Suppose we need the band gap of Si3Ge3N8 (R3) to be 2.3 eV, to within 0.1 eV. At which biaxial strain in the (10-10) plane does that happen? Calculations with optB88-vdW in CP2K 2026.2 can tell us. These calculations start from structures that had already been relaxed with PBE. For this question, the allowed settings are -1.2, 0, +1.2 and +2.4 %. A run at any other setting is not possible.

The first calculation, at 0 %, gives 2.9 eV. Since the result is too high and a single run cannot show the direction, we try +2.4 % next, which gives 2.4 eV. We are now within the tolerance, which ends the search after two runs.